**Search among crystals that contain selenium for a target Fermi velocity**

Among 12 crystals that contain selenium, a crystal with a Fermi velocity of 3.41 ×10⁵ m/s, within 0.10 ×10⁵ m/s, is sought. Calculations with PBEsol in SIESTA are carried out for one candidate after another. Relaxation of the crystal structures had been carried out with PBE in advance.

The mean atomic mass of each candidate is already known and is listed below.

| candidate | mean atomic mass (u) |
|---|---|
| Hg2SeS (R-3m) | 128 |
| Ti2SeS (P-6m2) | 52 |
| Nb2SeS (P-6m2) | 74 |
| V2SeS (P-6m2) | 53 |
| Cd2TeSe (R-3m) | 108 |
| Zn2SeS (R-3m) | 60 |
| AlAuSeS (R3m) | 84 |
| FeCuSeO (P3m1) | 54 |
| CrSe (NiAs type) | 65 |
| Ni2SeS (P-6m2) | 57 |
| InAuSeS (R3m) | 106 |
| MnNiTeSe (P3m1) | 80 |

Earlier results for crystals that contain selenium show that those with a higher mean atomic mass mostly have a higher Fermi velocity. This was used to guide the choice of candidates.

First, MnNiTeSe is calculated, giving a Fermi velocity of 3.86 ×10⁵ m/s. A crystal with a lower mean atomic mass is required, as the last value is too high. CrSe, whose mean atomic mass is 65 u, yields 3.38 ×10⁵ m/s. The target of 3.41 ×10⁵ m/s is matched within the tolerance by this crystal, and the search was closed after two runs.